**Films that contain oxygen: screening by ionisation energy**

This entry looks for an ionisation energy of 6.16 eV, to within 0.07 eV, among 9 films that contain oxygen, calculating one candidate at a time with vdW-DF-C09 in SIESTA 5.4.2. Structures were relaxed beforehand with PBEsol.

The table below collects the band gap of each candidate, known from previous calculations.

<table>
<tr><th>candidate</th><th>crystal structure</th><th>film</th><th>band gap (eV)</th></tr>
<tr><td>Mg2Si2SO5(100)</td><td>–</td><td>12 Å, S at the surface</td><td>2.525</td></tr>
<tr><td>MgZn3O4(11-20)</td><td>P3m1</td><td>4.9 Å</td><td>2.068</td></tr>
<tr><td>LiIO3(10-10)</td><td>P6_3</td><td>4.7 Å</td><td>4.315</td></tr>
<tr><td>HfO2(001)</td><td>P4_2/mnm</td><td>8.0 Å</td><td>3.258</td></tr>
<tr><td>Mg2ZnO3(001)</td><td>C2/m</td><td>11.3 Å</td><td>2.150</td></tr>
<tr><td>Bi4PClO4(010)</td><td>C2/m</td><td>7.7 Å</td><td>1.001</td></tr>
<tr><td>In2O3(100)</td><td>Pbcn</td><td>15.9 Å</td><td>0.957</td></tr>
<tr><td>Mg2Si2SeO5(100)</td><td>–</td><td>12 Å, Se at the surface</td><td>0.835</td></tr>
<tr><td>Al2O3(0001)</td><td>R-3c</td><td>6.5 Å</td><td>5.205</td></tr>
</table>

Among films that contain oxygen, a larger band gap has mostly gone with a higher ionisation energy in earlier results, so the choice is made with that in mind.

First candidate: Al2O3(0001), with an ionisation energy of 7.21 eV.

Too high. Next is HfO2(001), which has a smaller band gap (3.258 eV), giving 5.08 eV.

The linear estimate from the last two results is a band gap of about 4.245 eV. Of the crystals left, LiIO3(10-10), at 4.315 eV, is nearest, and it gives 6.18 eV.

That matches the target within tolerance, and the search ends with this crystal.